Maximum zone-centre phonon frequency without LO shift across crystals that contain bismuth

Using SevenNet-l3i5 in SevenNet 0.13.0, candidates from 15 crystals that contain bismuth are calculated one after the other until one has a maximum zone-centre phonon frequency without LO shift within 20 cm⁻¹ of 255 cm⁻¹. Known mean nearest-neighbour distances of the candidates, taken from earlier calculations:

```
candidate    structure  mean nearest-neighbour distance (Å)
KBiF6         P4_2/mcm                                2.122
B4BiP3            Amm2                                2.028
Sr2NbBiO6         Pmm2                                2.111
KBiO2             R-3m                                2.547
Ag3Bi2SbO6       P-3m1                                2.456
Bi3Sb5              Cm                                2.966
SrCrPbBiSe6      F-43m                                2.738
AlNiBi2O6       P4/mmm                                2.052
NaBiBr2F2         P4mm                                2.640
NiCu2Ag3Bi2        R3m                                2.750
Na2LiBiO4        P-6m2                                2.186
GaInBiP             Cm                                2.551
InNi2Bi         Pmn2_1                                2.643
CsZr2BiO6       P4/mmm                                2.262
Ba2PbBiS6         C2/m                                2.752
```

Earlier results for crystals that contain bismuth show that those with a larger mean nearest-neighbour distance mostly have a lower maximum zone-centre phonon frequency without LO shift. This guides the choice among the candidates.

NiCu2Ag3Bi2 is calculated first and gives 157 cm⁻¹. With the value too low, NaBiBr2F2 comes next for its smaller mean nearest-neighbour distance of 2.640 Å, and it gives 263 cm⁻¹. That matches the target within tolerance, and the search ends with this crystal.